A target work function among films with (11-20) faces that contain carbon

We searched 14 films with (11-20) faces that contain carbon for one with a work function of 3.386 eV, within 0.060 eV, computing the work function of each candidate in turn with PBEsol in VASP 6.6.1. Earlier calculations provide the mean nearest-neighbour distance for the candidates, as summarised in the table.

| candidate | crystal structure | film | mean nearest-neighbour distance (Å) |
|---|---|---|---|
| Nb2C(11-20) | CdI2 type | 7.8 Å | 2.11 |
| Si3C(11-20) | P3m1 | 6.8 Å | 1.97 |
| WSiC2(11-20) | P6_3mc | 6.2 Å | 1.89 |
| Hf2TiCN2(11-20) | P3m1 | 7.9 Å | 2.11 |
| V2CO(11-20) | R-3m | 4.4 Å | 1.97 |
| TiNbAlC(11-20) | P-3m1 | 4.6 Å | 2.23 |
| Al2CS(11-20) | R3m | 10.2 Å | 1.97 |
| Ti2CN(11-20) | R-3m | 6.0 Å | 2.00 |
| TaMoC2(11-20) | P-6m2 | 7.4 Å | 2.10 |
| TaVC(11-20) | P3m1 | 7.5 Å | 2.02 |
| YTiC(11-20) | – | 7 Å, Ti at the surface | 2.12 |
| NbC(11-20) | P6_3/mmc | 7.8 Å | 2.14 |
| Zr2Hf2CN3(11-20) | P-3m1 | 7.9 Å | 2.16 |
| Ti2AlC(11-20) | P6_3/mmc | 6.1 Å | 2.19 |

Among films with (11-20) faces that contain carbon, a larger mean nearest-neighbour distance has mostly gone with a smaller work function in earlier results, and this guides which candidate to try.

The search began with Ti2CN(11-20), with a result of 3.789 eV.

The value is above the target, and the next candidate therefore has a larger mean nearest-neighbour distance. For Nb2C(11-20), with 2.11 Å, the result is 3.445 eV.

The result falls within the tolerance, so this is the crystal the search was looking for.